## Screening films that contain oxygen for a wanted value of ionisation energy

Here I look among 16 films that contain oxygen for one with an ionisation energy of 10.37 eV within 0.10 eV, calculating each candidate in turn with PBE0@PBE in GPAW. I did not relax the structures again, as this had been done beforehand with LDA. Earlier calculations give the band gap of each candidate, as listed below.

| candidate | crystal structure | film | band gap (eV) |
|---|---|---|---|
| AlGaO3(100) | C2/m | 11.5 Å | 5.9 |
| Mg2ZnCdO4(11-20) | P3m1 | 8.2 Å | 3.9 |
| Si4SO7(110) | – | 12 Å, S at the surface | 5.2 |
| SiO2(110) | – | 12 Å, O at the surface | 6.6 |
| HfGeO4(100) | Cmmm | 12.9 Å | 3.8 |
| YTaO4(010) | P2/c | 10.7 Å | 6.9 |
| ZnO(100) | P4_2/mnm | 11.1 Å | 3.5 |
| Ge3Se2O4(101) | – | 7 Å, Se at the surface | 2.0 |
| NaNbO3(11-20) | R3c | 10.8 Å | 5.2 |
| InHO2(100) | Pmn2_1 | 6.5 Å | 4.3 |
| SiGeO4(100) | Pmn2_1 | 4.1 Å | 2.9 |
| Ta2O5(010) | Cmmm | 19.4 Å | 3.5 |
| Ge3S2O4(101) | – | 7 Å, S at the surface | 2.6 |
| SnSiO4(010) | Cmmm | 15.9 Å | 4.2 |
| CO2(100) | P4_12_12 | 6.0 Å | 7.7 |
| Si4SeO7(110) | – | 12 Å, Se at the surface | 4.5 |

I choose using a trend from earlier results for films that contain oxygen: where the band gap is larger, the ionisation energy is mostly higher as well. For InHO2(100), my first candidate, I obtain 8.41 eV. To bring the value up I need a larger band gap, so I calculate YTaO4(010) (6.9 eV) and find 9.22 eV. The value is too low, so the next candidate is CO2(100), with a larger band gap of 7.7 eV. It yields 10.35 eV. This crystal meets the requirement, and the search ends.